## Finding the strain along [110] under uniaxial stress at which GaAs (zinc blende) reaches a target volume per atom

Question: what strain along [110] under uniaxial stress gives GaAs (zinc blende) a volume per atom of 23.04 Å³, within 0.02 Å³? The runs below use bond-order as implemented in LAMMPS. Available settings: 0, +1.5, +3 and +4.5 %. Calculations at other settings are not possible.

Starting at 0 %, I get 22.72 Å³.

The value so far is too low. Since stretching a crystal usually gives it more volume, I moved to +3 %, which gives 23.03 Å³.

The value is close enough to 23.04 Å³, so I end the search after two runs.